Ga2GeTe4 (R3m): setting the mean nearest-neighbour distance by means of the biaxial strain in the (0001) plane

The question is at which biaxial strain in the (0001) plane the mean nearest-neighbour distance of Ga2GeTe4 (R3m) reaches 2.792 Å, within 0.002 Å. Calculations with rev-vdW-DF2 in VASP provide the answer. Only the settings -0.8, 0, +0.8 and +1.6 % can be examined, as the runs are restricted to these values.

At +1.6 %, the initial run yields 2.822 Å. Because stretching a crystal usually moves its atoms apart, a result that is too high points to the side of the range where +0.8 % lies, and the run at that setting gave 2.812 Å. The straight line connecting the two latest results crosses the target at about -0.80 %, and the nearest available choice, -0.8 %, gives 2.791 Å. This is close enough to the target of 2.792 Å, and the search ended after three runs.